# Tuning the lattice parameter c of LaIr3 (R-3m) by pressure

Target: a lattice parameter c of 26.039 Å for LaIr3 (R-3m), with a tolerance of 0.020 Å. The setting to vary is the pressure, and the calculations use LDA in VASP. We can only run the calculations at 0, 4, 8, 12 and 16 GPa.

The first run, at 0 GPa, gives 26.301 Å. The value so far is too high. Since pressure usually shortens the lattice parameters, we move to 8 GPa, which gives 26.032 Å. The value lies within the tolerance of the target, so no further runs are needed.